Goal: the pressure at which the density of states near the Fermi level of NiAgAsCl (R3m) reaches 0.636 states/eV per atom, within 0.010 states/eV per atom. Calculations with PBE+rVV10L in VASP answer this. At present, runs can be done only at 0, 5, 10 and 20 GPa.

At 0 GPa, the first run gives 0.714 states/eV per atom. Since the first run, at an extreme setting, came out too high, settings on only one side are left. Next: 10 GPa, giving 0.569 states/eV per atom.

By a straight line through the last two points, the target lies near 5.4 GPa. At 5 GPa, the closest available, the result is 0.635 states/eV per atom. This is within tolerance of the target, so the search ends.